Search among crystals that contain sulfur for a target maximum atomic spin moment

This search covers 9 crystals that contain sulfur. The target is a maximum atomic spin moment of 1.039 μB, within 0.200 μB, calculated with optB88-vdW in SIESTA 5.4.2 for one candidate at a time. For each candidate, previous calculations provide the volume per atom, as shown below.

```
candidate  structure  volume per atom (Å³)
Mn2CdHgS4       P3m1                  24.2
MnPS3           C2/m                  20.5
MnBi2S4         R-3m                  24.1
MnBiS3          C2/m                  22.3
NaNiCuS2        P3m1                  16.9
NaTiS2          R-3m                  18.3
Ni2SCl2O        Pmm2                  16.4
ZrVTe2S2       P-6m2                  23.1
MnCdSeS           Cm                  25.7
```

For crystals that contain sulfur, previous results indicate that the maximum atomic spin moment is mostly larger where the volume per atom is larger. Candidates are chosen accordingly.

The first candidate is NaNiCuS2, whose maximum atomic spin moment comes out as 0.649 μB. As the value is below the target, NaTiS2 is tried next, having a larger volume per atom (18.3 Å³). It yields 0.672 μB. The value lies below the target. The next candidate has a larger volume per atom: MnPS3, at 20.5 Å³, which gives 4.234 μB. Status: no match. Wanted volume per atom: between 18.3 Å³ and 20.5 Å³, as inferred from the results so far and the search rule. Untried candidates in that range: none. Closest result: NaTiS2, 0.672 μB.